We want a crystal with a density of 6.65 g/cm³, within 0.20 g/cm³, from a list of 12 crystals that contain copper. Method: SCAN+rVV10, program: VASP 6.6.1, one candidate per run.

The candidates with their known mean atomic mass:

```
candidate            mean atomic mass (u)
GaCuTeS (Cc)                         73.2
Al3CuP2S2 (P-4m2)                    33.8
Al3CuAs2Se2 (P-4m2)                  56.5
Cu2O (Pn-3m)                         47.7
AlCu3 (Fm-3m)                        54.4
CuAu2PS4 (I-4)                       77.1
Al3CuP2Te2 (P-4m2)                   57.7
CuAg (R-3m)                          85.7
GaCuS2 (I-42d)                       49.3
Al3CuAs2Te2 (P-4m2)                  68.7
YCuO2 (R-3m)                         46.1
Al3CuP2Se2 (P-4m2)                   45.5
```

For crystals that contain copper, past results show mean atomic mass and density mostly rising together: a higher mean atomic mass, a higher density. That steers the search. First candidate: YCuO2, with a density of 5.04 g/cm³. That falls short. Trying a higher mean atomic mass with Al3CuAs2Se2 (56.5 u) gives 4.27 g/cm³. Not what the rule of thumb predicted: Al3CuAs2Se2 is further off. Mean atomic mass isn't everything here. On to the next. To raise the value, the next candidate is GaCuTeS, with a higher mean atomic mass, namely 73.2 u. Its result is 5.48 g/cm³. Too low, so we chose CuAg, with a higher mean atomic mass of 85.7 u. It gives 9.99 g/cm³. A straight line through the last two results puts the target at a mean atomic mass of about 76.4 u. Of those left, CuAu2PS4 (77.1 u) is closest, and it gives 6.74 g/cm³. That settles it: this is the crystal we were looking for.